Finding a crystal with a chosen electron affinity among films that contain sodium

We search 11 films that contain sodium for an electron affinity of 2.9 eV, within 0.1 eV, calculating one candidate at a time with HSEsol in VASP 6.6.1. Before these calculations, we relax the crystal structures with a different method, PBE.

The table below collects the band gap of each candidate, as earlier calculations give it.

```
candidate	crystal structure	film	band gap (eV)
Na4MgTe2Cl2(100)	I4/mmm	5.9 Å	2.79
NaAgO(110)	half-Heusler	6.0 Å	1.38
Na2ZnSnSb2(100)	–	9 Å, Sn at the surface	0.77
Na2MgZnSb2(100)	–	9 Å, Mg at the surface	0.87
Na2ZnHgSb2(100)	–	9 Å, Hg at the surface	0.23
NaCuO2(010)	C2/m	8.3 Å	1.44
CsNaF2(11-20)	R-3m	5.7 Å	5.60
NaYbS2(11-20)	R-3m	7.8 Å	3.54
NaAuTe(11-20)	P6_3/mmc	4.7 Å	1.20
NaCrSe2(11-20)	R-3m	7.6 Å	0.99
NaLaO2(110)	I4_1/amd	5.1 Å	2.30
```

Among films that contain sodium, a larger band gap mostly goes with a smaller electron affinity, judging by earlier results. That guides our choice here.

We try Na2ZnHgSb2(100) first and find 3.5 eV. That is too high, so we pick a crystal with a larger band gap: NaAuTe(11-20), at 1.20 eV, which gives 2.9 eV. This crystal fits 2.9 eV, and the search ends here after two runs.